Using HSE06 in the unnamed code, we look for the share of Ti replaced by Pd that brings the lattice parameter c of TiO2 (I4_1/amd) to 9.569 Å, within 0.008 Å. Any answer must be taken from the settings that can actually be run, which are 0, 5.56, 10 and 25 %.

We start at 5.56 %, which gives 9.548 Å.

This is below the target. With only one point, the direction is not yet clear, so we try 0 % next, which gives 9.588 Å.

The search ends without a match. 0 % and 5.56 % are adjacent settings whose results bracket 9.569 Å, yet both fall outside the tolerance. 0 % comes closest, giving 9.588 Å. Interpolating linearly between them puts the target at roughly 2.6 %.